GaCuSe2 (I-42d): pressure needed for a chosen change in volume per atom

Goal: find the pressure at which the change in volume per atom of GaCuSe2 (I-42d) reaches -4.4 %, within 0.2 %. Calculations with PBE in CP2K answer this. The settings open to us are limited to 1, 2, 3 and 4 GPa.

The first run, at 4 GPa, gives -5.8 %. Since the first run was at the end of the range and already came out too low, the search can move in one direction only. 3 GPa gives -4.5 %. The search ends with this run, as the result lies within the tolerance.